### Finding the biaxial strain in the (001) plane that gives ZnCdFeNi (Pmm2) a set in-plane stress

MACE calculations with MACE-MPA-0 guide the search. The target is an in-plane stress of 3.406 GPa for ZnCdFeNi (Pmm2), within 0.300 GPa. We vary the biaxial strain in the (001) plane. Our data set gives results at -2.4, -1.2, +1.2 and +2.4 % only.

We begin with +1.2 %. This gives 1.713 GPa.

Here more stretching needs more tensile stress. Our result is too low, so +2.4 % is the sensible next step. It yields 3.261 GPa. This meets the target of 3.406 GPa. The search ends.